## Matching the bulk modulus of HgTe (zinc blende) to a goal through the share of Hg replaced by Zn

Using PBEsol in Quantum ESPRESSO 7.5, we look for the share of Hg replaced by Zn that brings the bulk modulus of HgTe (zinc blende) to 44.9 GPa, with a tolerance of 0.3 GPa. The available settings are limited to 0, 25, 50, 75 and 100 %.

Starting at 0 %, the result is 43.1 GPa. The first run already used a setting at one end of the range, and its result came out too low. That leaves only the settings on one side, so the next run uses 50 %, which gives 45.6 GPa. Drawing a straight line through the last two results, we expect the target near 36 %. We take the closest available setting, 25 %, and get 44.3 GPa. Neither 25 % nor 50 %, which are neighbours among the settings, gives a result within the tolerance, although the target of 44.9 GPa lies between their results. The closest is 25 %, with 44.3 GPa. A straight line between the two points reaches the target at about 37 %.